Aim: find which of 15 crystals of space group Amm2 reaches a density of 4.723 g/cm³, give or take 0.400 g/cm³. Method MS2, program VASP 6.6.1, one crystal at a time.

For all candidates the mean atomic mass is known beforehand, as listed here:

| candidate | mean atomic mass (u) |
|---|---|
| Al4AsP3 | 34 |
| Sr2TiPbO6 | 53 |
| Ni2Ru | 73 |
| Mg3CdSeS3 | 45 |
| ScNbPb2O6 | 65 |
| TiSnO3 | 43 |
| TiGeO3 | 34 |
| TiAl2CoNi2 | 46 |
| CaTiO3 | 27 |
| TaW2MoN4 | 88 |
| CdHg3SeS3 | 111 |
| PbTiO3 | 61 |
| Mg2CdHgSeS3 | 67 |
| BaTiO3 | 47 |
| IrRu5WMo | 122 |

I go by a trend from earlier results for crystals of space group Amm2: the ones with a higher mean atomic mass mostly also have a higher density.

I begin with CdHg3SeS3 and get 6.917 g/cm³. Above target, so I go to TaW2MoN4, with a lower mean atomic mass of 88 u, and get 14.223 g/cm³. For TaW2MoN4 the value went the wrong way despite its mean atomic mass, so the rule of thumb does not hold every time. The search continues. Since the value is too high, I pick CaTiO3, whose mean atomic mass is lower at 27 u. Result: 3.903 g/cm³. The result is too low. Next is TiGeO3, with a mean atomic mass of 34 u, which is higher. It gives 4.656 g/cm³. This crystal meets the target of 4.723 g/cm³, and the search is over.